### Selection among crystals that contain silicon by effective electron mass

This search looks for a crystal with an effective electron mass of 0.74 mₑ, within 0.02 mₑ, among 9 crystals that contain silicon. Each candidate is calculated separately with rSCAN as implemented in VASP 6.6.1. The calculations used structures previously relaxed with r2SCAN.

For each candidate, the band gap from earlier calculations is given in the following table.

```
candidate           band gap (eV)
CsLaSi2O6 (P4/mmm)           2.07
ZrSi3O8 (P-4m2)              5.18
HfSi2PbO8 (P3)               2.31
SiGeSn2O8 (Pmmm)             2.03
Si2SnPbO8 (Pm)               1.27
SiGeAs2O (P2_1)              1.15
Si14GeSn (P-4m2)             0.51
SiGeN2O (P2_1)               4.41
Si3SnO8 (P-4m2)              4.25
```

For crystals that contain silicon, earlier results indicate that the effective electron mass is mostly larger where the band gap is larger. This trend is used to select the next candidate.

The search begins with SiGeSn2O8, which gives 0.25 mₑ. This is below the target, so a crystal with a larger band gap is taken next: SiGeN2O, with a band gap of 4.41 eV. It gives 0.42 mₑ. Since the value falls short of the target, the search moves to a larger band gap and takes ZrSi3O8 (5.18 eV). Its result is 0.73 mₑ. The result agrees with the target of 0.74 mₑ within the tolerance, and this crystal is therefore the one that was sought.